## Finding a crystal with a wanted minimum direct gap among crystals of three elements

We calculate the minimum direct gap of 11 crystals of three elements with r2SCAN+rVV10 in VASP, one candidate at a time, until one comes within 0.08 eV of 2.10 eV. Structure relaxation was done in an earlier step, using PBE.

For every candidate the mean atomic mass is known in advance, as shown here.

| candidate | mean atomic mass (u) |
|---|---|
| AlGa4N5 (R3m) | 37.6 |
| Hf2Ti3O10 (R-3m) | 44.0 |
| ScInO3 (Cm) | 41.6 |
| AlGa4P5 (R3m) | 46.1 |
| YAlO3 (cubic perovskite) | 32.8 |
| GaAlP2 (R3m) | 39.7 |
| ZrRuN2 (R-3m) | 55.1 |
| AlGa4As5 (R3m) | 68.0 |
| TaSbS5 (Pm) | 66.1 |
| MgCd3S4 (Amm2) | 61.2 |
| NbAlO4 (P-4m2) | 30.6 |

In earlier results for crystals of three elements, the minimum direct gap was mostly smaller where the mean atomic mass was higher. We use that to pick the next candidate. The first candidate is YAlO3, and its minimum direct gap comes out at 3.98 eV. That is too high, so we move to a crystal with a higher mean atomic mass: MgCd3S4, at 61.2 u. It gives 1.88 eV. From the last two results, a linear estimate gives a mean atomic mass of about 58.2 u. ZrRuN2, at 55.1 u, is the closest remaining candidate, and the calculation gives 0.96 eV. With ZrRuN2, the result moved away from the target. The mean atomic mass is a useful guide here, but not a complete one. Since we fell short, the next choice is GaAlP2, with a lower mean atomic mass of 39.7 u. Its result is 2.14 eV. Since the value is within the tolerance, this is the crystal the search was meant to find.